There are 12 crystals of space group Pm to choose from. We look for one with a maximum zone-centre phonon frequency without LO shift of 306.7 cm⁻¹, within 20.0 cm⁻¹, calculating one candidate at a time with PET-MAD-S 1.6 in UPET 0.3.1. Earlier calculations give the bulk modulus of every candidate. These values are collected in the following table.

```
candidate,bulk modulus (GPa)
In2AsP,60.2
Al2Ga4SbP5,71.8
Al7GaP8,81.4
Si11Sn5,67.0
Si2PbN4,151.5
Ge5SnTe6,27.6
Al2Ga4SbN5,133.1
YAlGa2N4,166.1
GaIn3SbP3,59.4
Ti3VB4,181.1
NbAl3Cu3Mo,139.9
Al2Ga4SbAs5,61.4
```

Earlier results for crystals of space group Pm show that those with a higher bulk modulus mostly have a higher maximum zone-centre phonon frequency without LO shift. This trend guides the choice of the next candidate. The search starts with Si11Sn5. The result is 474.4 cm⁻¹. The result exceeds the target. We therefore turn to Ge5SnTe6, whose bulk modulus of 27.6 GPa is lower. Its value is 161.3 cm⁻¹. Through the two latest results we draw a straight line, which meets the target near a bulk modulus of 45.9 GPa. We take GaIn3SbP3, with 59.4 GPa, and obtain 322.6 cm⁻¹. The tolerance is satisfied. The search ends with this crystal.